I want the biaxial strain in the (100) plane at which CeCu2SiGe (I4mm) has a mean nearest-neighbour distance of 2.535 Å, to within 0.002 Å. The runs are PET-OMat-S calculations in UPET. The settings available to me are -1.6, -0.8, 0, +0.8 and +1.6 %, and no others.

At 0 % the first run gives 2.546 Å. The last result is too high, and stretching a crystal usually moves its atoms apart. I therefore chose -1.6 % as the next setting. Result: 2.525 Å. Drawing a straight line through the last two results, I expect the target near -0.84 %. I run the closest setting, -0.8 %, and get 2.535 Å. That is within the tolerance, so I stop here after three runs.